At which pressure does HgTe (P3_221) have a lattice parameter a of 4.59 Å? We accept a deviation of 0.01 Å. The calculations use MACE-MPA-0 in MACE 0.3.16. You can run the calculation at 0, 0.5, 1 and 2 GPa, but at no other setting.

We start at 0.5 GPa. The result is 4.63 Å. With 1 GPa we get 4.60 Å. We chose this setting because the last value was too high and pressure usually shortens the lattice parameters. That meets the target of 4.59 Å. No more runs are needed.